For NiCu2Ag (R3m), the strain along [0001] under uniaxial stress required for a density of 9.160 g/cm³ within 0.006 g/cm³ is located by successive EAM runs in LAMMPS. Calculations are available only at the following settings: -2, -1, 0, +1 and +2 %.

The first run, at 0 %, gives 9.135 g/cm³.

The current value is too low. Since stretching a crystal usually lowers its density, the next run uses -1 % and gives 9.162 g/cm³.

The target of 9.160 g/cm³ is thus reached within tolerance after two runs.

The interpolated setting for exactly 9.160 g/cm³ is about -0.93 %.